The target is a density of states near the Fermi level of 0.140 states/eV per atom, with a tolerance of 0.008 states/eV per atom, among 8 crystals of space group Amm2 that contain oxygen. Each candidate is calculated separately with r2SCAN in VASP. These runs start from structures that had already been relaxed with PBE.

For each candidate the mean atomic mass is already available, as listed here.

| candidate | mean atomic mass (u) |
|---|---|
| NbWO5 | 51 |
| IrWO5 | 65 |
| ZrGeS3O | 46 |
| ZrHfS3O | 64 |
| Be3CuO4 | 19 |
| RuWO5 | 52 |
| KScRu2O6 | 38 |
| WMoO5 | 51 |

The choice follows a trend seen in earlier results for crystals of space group Amm2 that contain oxygen: those with a higher mean atomic mass mostly have a lower density of states near the Fermi level.

First up is ZrHfS3O. Its density of states near the Fermi level comes out at 0.025 states/eV per atom.

Since the value falls short, a candidate with a lower mean atomic mass comes next. That is NbWO5 (51 u), which gives 0.412 states/eV per atom.

The result is above the target, so I moved to a crystal with a higher mean atomic mass, namely RuWO5 at 52 u. It gives 0.244 states/eV per atom.

The closest we got was 0.244 states/eV per atom for RuWO5. Based on the computed values and the rule the search followed, the mean atomic mass we are looking for should lie between 52 u and 64 u. There is no untried candidate in that range, so the search stops here.